**Locating the thickness of a film with (100) faces at which ThSO (P4/nmm) reaches a target mean nearest-neighbour distance**

Using VASP with r2SCAN, we locate the thickness of a film with (100) faces at which ThSO (P4/nmm) reaches a mean nearest-neighbour distance of 2.476 Å to within 0.002 Å. The available settings are limited to 3.9, 5.9, 7.9 and 9.8 Å.

The first run, at 3.9 Å, gives 2.470 Å. Since the first run starts from the edge of the range and gives too low a value, the search can only move one way. The run with 7.9 Å follows and gives 2.484 Å. The runs at 3.9 Å and 7.9 Å fall on either side of the target. We choose 5.9 Å, between them, and find 2.475 Å. The search therefore ends after three runs, since the result falls within the tolerance.